Target shear modulus among crystals of space group C2

Among 9 crystals of space group C2, we search for one with a shear modulus of 40.8 GPa, within 3.0 GPa. Candidates are calculated one at a time with PET-MAD-S 1.6+D3(BJ) in UPET 0.3.1.

Earlier calculations give the volume per atom of each candidate, listed below.

| candidate | volume per atom (Å³) |
|---|---|
| Sc2In2N3F3 | 13.468 |
| Pt2SnSe4S2 | 22.395 |
| Li2Al2TeSe3 | 24.243 |
| Hf3Ge3N8 | 12.272 |
| Ga2In2SbAs2P | 25.783 |
| AlGa3In2P6 | 21.658 |
| W2MoSi4Ge2 | 13.580 |
| TaNbP2 | 15.571 |
| Zn2Cd4Te3S3 | 27.290 |

For crystals of space group C2, earlier results show that a larger volume per atom mostly goes with a lower shear modulus, and the choice of candidates follows this. The search begins with Pt2SnSe4S2, at 22.4 GPa. Since the value falls short of the target, AlGa3In2P6 follows, with a smaller volume per atom (21.658 Å³) and a result of 42.2 GPa. The result meets the target of 40.8 GPa within tolerance, and the search ends with this crystal after two runs.